### Screening crystals of space group Immm for a target band gap

To find a crystal among 9 crystals of space group Immm whose band gap equals 4.78 eV within 0.20 eV, we calculated the band gap candidate by candidate using HSEsol in the unnamed plane-wave code. Structural relaxation had been carried out separately with r2SCAN before the properties were computed. The mean atomic mass of each candidate is already known and is listed in the following table.

```
candidate	mean atomic mass (u)
Li2PdO2	30
Pb3Se2S	135
Li2NiO2	21
Ca2CuO3	32
Sc4AlN5	28
LiC	9
Sc3In2N5	43
NaC	18
Li2CuO2	22
```

Since earlier results for crystals of space group Immm show that a smaller band gap is mostly found where the mean atomic mass is higher, the search was directed accordingly. The search started with Pb3Se2S, whose band gap comes out as 0.72 eV. The value falls short of the target, and we therefore selected Sc3In2N5, whose mean atomic mass of 43 u is lower. Its calculation gives 2.00 eV. As the value lies below the target, the search continued with LiC, which has a lower mean atomic mass of 9 u and gives 4.68 eV. This candidate is accordingly the crystal in question, which brought the search to an end.